**A search over pressure for the wanted mean nearest-neighbour distance of PbSe (rock salt)**

The goal is a mean nearest-neighbour distance of 3.056 Å for PbSe (rock salt), within 0.003 Å. We look for the pressure that gives it. The runs use r2SCAN+rVV10 in VASP. There are runs at 0, 1, 2 and 4 GPa. Those are the only settings we can use.

Start with 0 GPa. The value comes out at 3.074 Å.

Right now we are too high. From physics, pressure usually brings the atoms closer together. So the next run should use 1 GPa. That run gives 3.055 Å.

This meets the target 3.056 Å within the tolerance. No more runs are needed.